Using r2SCAN in VASP, the minimum direct gap of 12 crystals that contain hafnium is calculated one candidate at a time until one lies within 0.1 eV of 3.5 eV. Values of the formation energy for all candidates were available from earlier calculations and are collected below.

```
candidate   structure  formation energy (eV/atom)
Zr3HfSe8        P-4m2                     -1.2681
HfSnSO2        P4/mmm                     -2.1093
Zr3Hf3N4O6         Cm                     -3.0255
ZrHf3O8          Immm                     -3.8536
Zr3HfO8          R-3m                     -3.7719
ZrHf2SnO8          P1                     -3.3556
Hf3SnPb2O9      P-3m1                     -2.7637
CsScHf2O6        Amm2                     -3.3729
Na2Hf3Cl8         R3m                     -1.7436
Ba2ZrHfO6       Fm-3m                     -3.7038
BaHfS3           P3m1                     -1.8002
HfGeO4          I-4m2                     -2.7666
```

Earlier results for crystals that contain hafnium show that those with a higher formation energy mostly have a smaller minimum direct gap. This trend guides the choice of candidates.

Starting with BaHfS3, the result is 1.9 eV. The value is too low, so we turn to Hf3SnPb2O9, whose formation energy is lower at -2.7637 eV/atom. Its result is 2.6 eV. The result falls short of the target. The next candidate therefore has a lower formation energy: ZrHf2SnO8 (-3.3556 eV/atom), which gives 4.2 eV. Joining the last two results by a straight line gives about -3.0966 eV/atom as the formation energy for the target. Zr3Hf3N4O6, with -3.0255 eV/atom, is nearest among those left and gives 3.5 eV. This crystal satisfies the tolerance and is the one looked for, and the search concludes after four runs.